I searched 14 crystals of space group R-3 that contain oxygen for a Debye temperature of 592.0 K, allowing 10.0 K. The calculations were made with MACE-MPA-0 in MACE, one candidate after another.

From earlier calculations, the volume per atom of every candidate is already known. The values are as follows.

| candidate | volume per atom (Å³) |
|---|---|
| RbSn2As3O12 | 15.460 |
| AlRuBi2O6 | 12.063 |
| Na2TaNbO6 | 12.309 |
| Sc2SnPbO6 | 14.649 |
| La2ZnSiO6 | 11.593 |
| La4Zr2HfO12 | 13.984 |
| MgHfB2O6 | 10.067 |
| CaPbC2O6 | 13.969 |
| MgZrO3 | 12.077 |
| Sc3InO6 | 12.316 |
| Cd2SiGeO6 | 10.127 |
| La2SnPbO6 | 16.705 |
| Y2SnPbO6 | 15.969 |
| Sr6Li2SbAsO12 | 14.074 |

In earlier results for crystals of space group R-3 that contain oxygen, the volumes per atom and Debye temperatures mostly move in opposite directions, a larger volume per atom going with a lower Debye temperature. I used this when choosing among the candidates.

For Sc2SnPbO6, the first candidate, the result was 418.9 K. The result being too low, the next candidate was La2ZnSiO6, which has a smaller volume per atom (11.593 Å³). It gave 477.9 K. Since this falls short of the target, I turned to a crystal with a smaller volume per atom, namely MgHfB2O6 (10.067 Å³), and obtained 586.8 K. The target is met by MgHfB2O6, at 586.8 K, after three runs in all.